# Searching among crystals that contain cadmium for a crystal with a prescribed band gap

In this protocol the band gap of 8 crystals that contain cadmium is calculated one crystal after the other with WC in SIESTA until one of them reaches 1.9 eV within 0.1 eV. The starting point is the formation energy of the candidates, taken from earlier calculations and given in the following table.

| candidate | structure | formation energy (eV/atom) |
|---|---|---|
| MgCdO2 | P-4m2 | -1.87 |
| Mn2Cd2O7 | Fd-3m | -1.44 |
| Cd2Pd | I4/mcm | -0.28 |
| Zn3CdSeS3 | P3m1 | -0.70 |
| Mn2Cd2Te3Se | P3m1 | -0.17 |
| ZnCdSeS | P3m1 | -0.61 |
| Cd5Se2S3 | R-3m | -0.57 |
| Nb2Cd2O7 | Fd-3m | -2.23 |

Earlier results for crystals that contain cadmium show that those with a higher formation energy mostly have a smaller band gap, and this guides the choice of the next candidate.

For Cd2Pd, with which the search opens, the result is 0.0 eV. To raise the value toward the target, a crystal with a lower formation energy is chosen next: Nb2Cd2O7, at -2.23 eV/atom, which gives 1.9 eV. Since the value falls inside the tolerance, the search ends here with this crystal as the one sought.